# Locating a crystal with a given density among crystals of space group P6/mmm

Among 8 crystals of space group P6/mmm, we look for one with a density of 14.3 g/cm³, within 0.3 g/cm³. Each candidate is calculated in turn, using PBE+D4 in VASP. For each candidate the mean atomic mass is known in advance, as shown in the following table.

```
candidate  mean atomic mass (u)
MgB2                       15.3
Ti                         47.9
TiB2                       23.2
ZrB2                       37.6
Y2Mo                       91.3
TaN                        97.5
Ge                         72.6
HfB2                       66.7
```

The choice is guided by what earlier results show for crystals of space group P6/mmm, namely that a higher mean atomic mass mostly comes with a higher density.

1. Our first choice is HfB2. Its density is 11.4 g/cm³.
2. Too low. The next candidate, Y2Mo, has a higher mean atomic mass (91.3 u) and gives 6.7 g/cm³.
3. The result for Y2Mo moved away from the target, against the rule of thumb, so the mean atomic mass is evidently not all that counts. We continue the search. To bring the value up, we pick TaN, whose mean atomic mass of 97.5 u is higher. This yields 14.1 g/cm³.

This is the crystal we were looking for, and the search ends here.